We searched for the biaxial strain in the (001) plane that brought the volume per atom of TaO2F (P4_2/mmc) to 15.437 Å³, within 0.090 Å³, using PET-OMat-S calculations performed with UPET. The grid of settings comprised -3, -1.5, 0, +1.5 and +3 % only.

Starting at +1.5 %, we obtained 15.818 Å³. The value obtained so far was too high. Since stretching a crystal usually gives it more volume, the next run used -1.5 %, which gave 14.952 Å³. According to a linear estimate based on the last two runs, the target lay at about +0.2 %. The next run was therefore made at 0 %, giving 15.382 Å³. The value was within the tolerance, and the search was complete after three runs.